# Searching crystals of four elements for a chosen minimum direct gap

In this example, the question is which of 13 crystals of four elements has a minimum direct gap of 0.89 eV, within 0.10 eV. We calculate the minimum direct gap for one candidate at a time, using r2SCAN in VASP 6.6.1. Before we start, let's look at the volume per atom of each candidate, as found in earlier calculations.

\begin{tabular}{lrr}
\hline
candidate & structure & volume per atom (Å³) \\
\hline
InCuSeS & Pmm2 & 22.8 \\
GaIn3As2P2 & Cm & 25.6 \\
Ca3HfGeO7 & I4mm & 12.6 \\
LuYSi2O7 & C2/c & 12.8 \\
CsMgBiH6 & P3m1 & 19.9 \\
Rb2InAgCl6 & Fm-3m & 28.2 \\
MgAl4PbO8 & F-43m & 10.7 \\
MgCdHgS3 & P3m1 & 24.7 \\
Zr2Si2SO7 & Cm & 12.4 \\
Zn2Cd3HgTe6 & Cm & 33.0 \\
Ba3SrNi4O8 & Imm2 & 15.3 \\
BaSrHf2O6 & Fm-3m & 14.1 \\
LiV4BiO12 & P-1 & 11.9 \\
\hline
\end{tabular}

Among crystals of four elements, those with a larger volume per atom have mostly shown a smaller minimum direct gap in earlier results. That rule guides the choice here.

As a first try, LuYSi2O7 gives 5.35 eV. That is too high, so next is a crystal with a larger volume per atom: Zn2Cd3HgTe6, at 33.0 Å³. It gives 0.82 eV. This crystal matches the target, which ends the search after two runs.